The goal is a work function of 4.902 eV, within 0.060 eV. There are 13 films that contain arsenic to choose from, and each is calculated with PBEsol in VASP only when needed. The table below lists the mean nearest-neighbour distance of every candidate, taken from earlier calculations.

```
candidate         crystal structure                     film  mean nearest-neighbour distance (Å)
Ti2AlPt2As(100)              Pmn2_1                    7.7 Å                                2.489
Ga3SbAsP(010)                  Imm2                    6.1 Å                                2.435
Mo2As2O(0001)                  R-3m                    6.3 Å                                2.093
BaCu2BiAs(101)                    –   8 Å, Bi at the surface                                2.617
BaPdAs(11-20)                 P-6m2                   10.8 Å                                2.728
Zr3AsN2(10-10)                    –   8 Å, As at the surface                                2.340
Nb3Si3SnAs2(100)                  –  10 Å, Sn at the surface                                2.581
Na2CdFeAs2(001)               P-4m2                   21.6 Å                                2.773
Co2Ni3As10(001)                   –   9 Å, Co at the surface                                2.263
LiRh2As(110)                Heusler                    4.1 Å                                2.518
NiAs2(001)                        –   9 Å, Ni at the surface                                2.274
Bi3SbAs2(100)                     –  11 Å, Sb at the surface                                2.771
B5SbAs4(11-20)                  R3m                    5.2 Å                                2.059
```

Earlier results for films that contain arsenic show that those with a larger mean nearest-neighbour distance mostly have a smaller work function, and this guides the choice. First, BaCu2BiAs(101) is calculated, giving 4.487 eV. With the value below the target, Ti2AlPt2As(100) is chosen for its smaller mean nearest-neighbour distance of 2.489 Å. It yields 4.362 eV. For Ti2AlPt2As(100), the value moved the wrong way. The mean nearest-neighbour distance alone does not decide the outcome, so we keep going. Since the result is too low, we pick a crystal with a smaller mean nearest-neighbour distance, namely Zr3AsN2(10-10) (2.340 Å), and get 4.896 eV. The search among the candidates therefore ends with this crystal, whose result lies within the tolerance.